Here we search 10 crystals of space group Pm that contain nitrogen for one with a minimum direct gap of 2.01 eV, with a tolerance of 0.04 eV. Each step is a PBE calculation in GPAW 26.7.0 for a single candidate. Before starting, it helps to list what we already know: the mean atomic mass of every candidate.

| candidate | mean atomic mass (u) |
|---|---|
| HfSiGeN4 | 48 |
| ZnAl6SnN8 | 29 |
| Ge5SnN8 | 42 |
| HfGe5N8 | 47 |
| Al3InN4 | 31 |
| AlGaIn2N4 | 48 |
| YAl3N4 | 28 |
| HfSiGe3SnN8 | 47 |
| Y4Sc2InBN8 | 43 |
| HfGe2N4 | 54 |

For crystals of space group Pm that contain nitrogen, earlier results suggest that a higher mean atomic mass usually goes with a smaller minimum direct gap. This helps us decide which candidate to try.

Starting with AlGaIn2N4, we get a minimum direct gap of 0.82 eV. We are below the target, so we go to Al3InN4, whose mean atomic mass of 31 u is lower. This gives 2.01 eV. This lies within the tolerance, so the search ends with this crystal.